We want the share of Mg replaced by Zn at which Mg3Si2GeP6 (P31m) has a formation energy of -0.2807 eV/atom, to within 0.0050 eV/atom, and we find it with r2SCAN calculations in GPAW. The choice is limited to the settings that can actually be calculated, namely 0, 33.3, 66.7 and 100 %.

A first calculation at 66.7 % yields -0.2506 eV/atom. That lies above the target. To see which way to go, a second run is made at 33.3 %, and it gives -0.2671 eV/atom. Drawing a straight line through the last two results puts the target near 6 %. We take 0 %, the closest setting on offer, and get -0.2910 eV/atom. The search ends without a match. Settings 0 % and 33.3 % sit next to each other and bracket the target of -0.2807 eV/atom, but both results miss it by more than the tolerance. Of the two, 0 % comes closer, with -0.2910 eV/atom. Drawing a straight line between them puts the target at roughly 14 %.

All of the runs mentioned so far are collected below, in the order they were done.

```
share replaced (%)  formation energy (eV/atom)
66.7                                   -0.2506
33.3                                   -0.2671
0                                      -0.2910
```